Which of 10 crystals of space group Pm that contain germanium has a density of states near the Fermi level of 0.296 states/eV per atom, within 0.002 states/eV per atom? We calculate the density of states near the Fermi level for one candidate at a time, with WC in GPAW 26.7.0. We did not relax the structures again. They had been relaxed with r2SCAN before.

Each candidate's mean atomic mass is known in advance. It is listed below.

| candidate | mean atomic mass (u) |
|---|---|
| PdPt3Si3Ge | 106 |
| CoPt3Si3Ge | 100 |
| CoNi3Si3Ge | 49 |
| Pd4SiGe3 | 84 |
| Ni4SiGe3 | 60 |
| Pt4SiGe3 | 128 |
| Co4SiGe3 | 60 |
| PtIrSiGe | 122 |
| NiPt3Si3Ge | 100 |
| Ni3PdSi3Ge | 55 |

The mean atomic mass helps us here. In earlier results for crystals of space group Pm that contain germanium, crystals with a higher mean atomic mass mostly had a lower density of states near the Fermi level.

Our first choice is Pd4SiGe3. The calculated density of states near the Fermi level is 0.257 states/eV per atom. The result is too low. A crystal with a lower mean atomic mass should help. We choose Ni4SiGe3, at 60 u, and get 0.283 states/eV per atom. This lies below the target. So we move to a lower mean atomic mass. Ni3PdSi3Ge has 55 u and gives 0.277 states/eV per atom. The result for Ni3PdSi3Ge moved away from the target, against the rule of thumb. So the mean atomic mass is not all that counts. We continue the search. Since the result is too low, the next candidate should have a lower mean atomic mass. We choose CoNi3Si3Ge, with 49 u, and obtain 0.295 states/eV per atom. It is within the tolerance, so the search ends with this crystal.